# Finding the biaxial strain in the (001) plane that gives Hf2CoNi3Si4 (C222) the right in-plane stress

The aim here is to find the biaxial strain in the (001) plane at which the in-plane stress of Hf2CoNi3Si4 (C222) reaches 2.55 GPa, within 0.50 GPa. Calculations with PBE in VASP provide the answer. Because runs can only be performed at -1.5, -0.75, +0.75 and +1.5 %, the question comes down to choosing among these settings.

At −0.75 %, the opening run comes out at −2.46 GPa.

It is known that more stretching needs more tensile stress. Since the value found so far is too low, the search shifts accordingly to +0.75 %, where the result is 2.40 GPa. With that, the target of 2.55 GPa is met within the tolerance, and two runs turned out to be enough.